Searching crystals that contain cadmium for a target effective electron mass

Which of 13 crystals that contain cadmium has an effective electron mass of 0.182 mₑ, within 0.020 mₑ? The effective electron mass is calculated for one candidate at a time with PBEsol in Quantum ESPRESSO 7.5. The calculations start from structures that had already been relaxed with PBE.

The band gap of every candidate is known from earlier calculations and listed below.

```json
[
  {"candidate": "Mg3Cd3Se5S", "structure": "P3m1", "band gap (eV)": 1.0},
  {"candidate": "Zn3Cd3Se5S", "structure": "P3m1", "band gap (eV)": 0.5},
  {"candidate": "MgZnCdS3", "structure": "P3m1", "band gap (eV)": 1.5},
  {"candidate": "Be3Cd3Se5S", "structure": "P3m1", "band gap (eV)": 0.8},
  {"candidate": "Zn2Cd2Te3Se", "structure": "Pmm2", "band gap (eV)": 0.5},
  {"candidate": "MgZnCd2Te3Se", "structure": "Pm", "band gap (eV)": 0.8},
  {"candidate": "CdCO3", "structure": "R-3c", "band gap (eV)": 2.5},
  {"candidate": "Sc2CdO4", "structure": "spinel", "band gap (eV)": 2.6},
  {"candidate": "MgZn5Cd2S8", "structure": "P3m1", "band gap (eV)": 1.5},
  {"candidate": "Mg2Cd2Te3Se", "structure": "Pmm2", "band gap (eV)": 1.1},
  {"candidate": "Sc2CdS4", "structure": "I-4", "band gap (eV)": 2.3},
  {"candidate": "MgZn5Cd2Te8", "structure": "P3m1", "band gap (eV)": 0.8},
  {"candidate": "MgZnCdSe3", "structure": "P3m1", "band gap (eV)": 0.8}
]
```

Earlier calculations on crystals that contain cadmium show band gaps and effective electron masses rising mostly together: a larger band gap tends to come with a larger effective electron mass. The search relies on this.

For Zn3Cd3Se5S, the first candidate, the calculated effective electron mass is 0.068 mₑ. To raise the value, the next choice has a larger band gap: Be3Cd3Se5S, with 0.8 eV, giving 0.139 mₑ. Drawing a straight line through the last two points gives a band gap of about 1.0 eV for the target. Mg3Cd3Se5S, with 1.0 eV, is the nearest remaining candidate and gives 0.127 mₑ. Contrary to what its band gap suggests, the value for Mg3Cd3Se5S moved away from the target. Factors other than the band gap matter, and the search goes on. Since the value falls short of the target, we pick Mg2Cd2Te3Se, with a larger band gap of 1.1 eV. Its result is 0.114 mₑ. The rule of thumb fails for Mg2Cd2Te3Se, whose result is further from the target. Since the band gap does not tell the whole story, the search continues. Since the value falls short of the target, we pick MgZnCdS3, with a larger band gap of 1.5 eV. Its result is 0.170 mₑ. This crystal is the match, and the search concludes.